# Screening crystals that contain hafnium for a wanted bulk modulus

Goal: find, among 11 crystals that contain hafnium, a crystal whose bulk modulus is 198.9 GPa give or take 5.0 GPa. Method: PBE, code: unnamed code, one crystal per run. The following table collects the volume per atom of the candidates from earlier calculations.

| candidate | volume per atom (Å³) |
|---|---|
| ZrHfSi2O8 (C222) | 11.621 |
| HfSiC2 (P6_3mc) | 13.304 |
| HfPtBi (I4mm) | 22.794 |
| HfGeO4 (I4_1md) | 11.378 |
| MgHfSi2O7 (C2) | 11.776 |
| MgHfTlAg (F-43m) | 20.999 |
| Ba2Hf2S3O3 (Fmmm) | 19.863 |
| Ba3ZrHf2O9 (P-3m1) | 14.957 |
| CaHfAl2O6 (P4/mmm) | 9.965 |
| ZrHfSiGe (Pmma) | 18.642 |
| Zr2HfTiSi4O16 (C2) | 9.812 |

For crystals that contain hafnium, earlier results show a bulk modulus that is mostly lower where the volume per atom is larger. We let this guide which candidate to try.

We begin with Zr2HfTiSi4O16 and obtain 216.0 GPa. Too high. The next candidate is HfGeO4, with a larger volume per atom of 11.378 Å³, and it gives 194.6 GPa. This is within the tolerance, so the search ends with this crystal after two runs.